This search covers 8 crystals that contain niobium. The aim is a mean nearest-neighbour distance of 2.6612 Å, with a tolerance of 0.0200 Å, and the mean nearest-neighbour distance is computed with PBE in CP2K 2026.2 for one candidate at a time. The following table lists the mean atomic mass of each candidate, known before the search.

```
candidate              mean atomic mass (u)
Zr2NbNiSi4 (Pm)                          56
ZrNbCrN3 (Imm2)                          46
TiNbGe4 (F222)                           72
Zr2Nb3CN4 (Immm)                         53
Nb3CN2 (P6_322)                          53
TiNbCo2 (P4/mmm)                         65
NbMo2 (CdI2 type)                        95
Nb4ZnAl6Ag2Si3 (Pmm2)                    56
```

Earlier results for crystals that contain niobium show that those with a higher mean atomic mass mostly have a larger mean nearest-neighbour distance. We use this to guide the choice of candidates.

For the first candidate, TiNbCo2, the result is 2.5562 Å.

This falls short of the target. A candidate with a higher mean atomic mass is needed, and TiNbGe4, with a mean atomic mass of 72 u, gives 2.6634 Å.

This crystal is the one we were looking for, so the search stops here.